**Tuning the lattice parameter a of LaInO3 (Pnma) by varying the share of La replaced by Bi**

The task is to find the share of La replaced by Bi at which LaInO3 (Pnma) has a lattice parameter a of 6.0195 Å, within 0.0030 Å. For this, calculations are made with SevenNet-0 in SevenNet. It should be kept in mind that runs are possible at 0, 25, 50, 75 and 100 % and at no other settings.

The search is started at 25 %, where 6.0330 Å is obtained. This value is too high. From a single run it cannot be told in which direction to go, so a second run is made at 75 %. It gives 6.0660 Å.

From the last two runs, a straight line gives about 5 % for the target. The closest available setting, 0 %, is chosen, and 6.0192 Å is found. The required accuracy has been reached, and the search is finished with three runs.